Locating the biaxial strain in its plane at which GaTe (single layer) attains a prescribed mean nearest-neighbour distance

This section follows a search for the biaxial strain in its plane that gives GaTe (single layer) a mean nearest-neighbour distance of 2.5767 Å, within 0.0006 Å, the mean nearest-neighbour distance being calculated with PET-OMat-S in UPET. The search is confined to the settings -1, -0.5, 0, +0.5 and +1 %, since these are the only ones at which a run can be made.

A first calculation at 0 % yields 2.5813 Å. It is known that stretching a crystal usually moves its atoms apart. With the current value too high, this fixes the side on which the search must continue, and the run with -0.5 % returned 2.5778 Å. Moving on in the same direction, as the last step did not go far enough, we reach -1 %, where the calculation gives 2.5746 Å. With -1 % and -0.5 % adjacent among the available settings and their results lying on opposite sides of 2.5767 Å, no setting remains that could satisfy the tolerance. The nearest result, 2.5778 Å, comes from -0.5 %. A linear estimate between the two suggests that the target would be met at about -0.67 %.